Finding the pressure at which LaScAl2O6 (P4/mmm) reaches a given volume per atom

At which pressure does the volume per atom of LaScAl2O6 (P4/mmm) come to 9.98 Å³, to within 0.02 Å³? We answer this question with r2SCAN calculations in VASP 6.6.1. The search is restricted to the settings at which runs can be performed, namely 0, 3, 6 and 9 GPa.

At 0 GPa, the initial run gives 10.13 Å³.

Because pressure lowers the volume per atom, a result that is too high tells us on which side of the current setting to look. The next run uses 3 GPa and yields 9.99 Å³. The result therefore meets the target within the tolerance. In total, two runs were needed.